The question addressed here was at which pressure the lattice parameter c of Cd4TeSeS2 (Pm) would equal 7.351 Å to within 0.004 Å. It was answered with Stillinger-Weber calculations in LAMMPS 22 Jul 2025. The grid of settings comprised 0, 0.5, 1, 1.5 and 2 GPa only.

The initial setting was 1 GPa, giving 7.368 Å.

The run so far had given a value that was too high. The next setting, 2 GPa, was taken on the side indicated because pressure usually shortens the lattice parameters. It yielded 7.327 Å.

A straight line through the last two runs reached the target at about 1.41 GPa. The nearest available setting was 1.5 GPa, which gave 7.348 Å.

The run at 1.5 GPa gave 7.348 Å, which met the target of 7.351 Å.

For reference, the runs were collected in the table below, arranged in the sequence in which they were made.

\begin{tabular}{lr}
\hline
pressure (GPa) & c (Å) \\
\hline
1 & 7.368 \\
2 & 7.327 \\
1.5 & 7.348 \\
\hline
\end{tabular}